# Adjusting biaxial strain in the (001) plane to reach a chosen strain normal to the plane in NaInO (P4/mmm)

Goal: a strain normal to the plane of -0.46 % (tolerance 0.05 %) for NaInO (P4/mmm), by adjusting the biaxial strain in the (001) plane. Method: PBEsol in VASP. Calculations can be carried out at -2.4, -1.2, +1.2 and +2.4 % and at no other setting.

I started at -2.4 % and obtained 0.47 %.

So far the result is too high. It is known that a crystal that is stretched in a plane usually gets thinner across it. On that basis I continued with -1.2 %, which gave 0.23 %.

The linear estimate from the two latest runs is +2.3 %. Taking the nearest setting, +2.4 %, I obtained -0.46 %.

The result lies within the tolerance of the target, so no further runs are needed.